Search over the pressure for a specified density in SnTe (rock salt)

At what pressure does the density of SnTe (rock salt) reach 6.384 g/cm³, to within 0.010 g/cm³? This is answered with a series of PET-OMat-S calculations in UPET. Calculations can be carried out only at 0, 0.5, 1, 1.5 and 2 GPa, so any answer is restricted to these settings.

We start at 0 GPa, which gives 6.227 g/cm³. Because pressure raises the density and the current value is too low, the workflow selects 0.5 GPa as the next setting. It returns 6.302 g/cm³. Drawing a straight line through the two most recent points suggests about 1.05 GPa. The closest setting that can be used is 1 GPa, yielding 6.377 g/cm³. The run at 1 GPa gives 6.377 g/cm³, which is close enough to 6.384 g/cm³. In total, three runs were needed.